# Target surface energy of Fe (bcc): scan in thickness of a film with (001) faces

For Fe (bcc), the thickness of a film with (001) faces is varied until the surface energy is within 0.01 J/m² of 2.49 J/m². All runs use PBE in VASP. The data set contains runs at 4.3, 9.9, 15.6 and 21.3 Å and at no other settings.

Starting value: 2.56 J/m² at 15.6 Å. Above target, direction unknown. Next run at 4.3 Å: 2.49 J/m². This value meets the target within the tolerance, and the search is finished after two runs.